The task is to find the biaxial strain in the (001) plane at which Si2GeC (I-42d) has a mean nearest-neighbour distance of 2.0588 Å, within 0.0010 Å, using PBEsol in VASP. Calculations are available only at -1, 0, +1 and +2 %.

Starting at 0 %, the value is 2.0436 Å.

So far the result is too low, and stretching a crystal usually moves its atoms apart. The search therefore continues with +2 %, giving 2.0587 Å. That lies close enough to the target of 2.0588 Å, and the search stops here.